### Finding the biaxial strain in the (0001) plane that gives InAs (wurtzite) a chosen density

At what biaxial strain in the (0001) plane does the density of InAs (wurtzite) reach 5.60 g/cm³, within 0.02 g/cm³? We answer this with calculations using PBE in GPAW. Only the following settings are available for runs: -4.5, -3, -1.5 and 0 %.

Starting at -4.5 %, we find 5.73 g/cm³. The value so far is too high. Since stretching a crystal usually lowers its density, the next setting should be -1.5 %. The run at -1.5 % gives 5.48 g/cm³. A straight line through the last two runs reaches the target at about -2.9 %. The nearest available setting is -3 %, which gives 5.60 g/cm³. We have reached the target of 5.60 g/cm³ within the tolerance, which ends the search.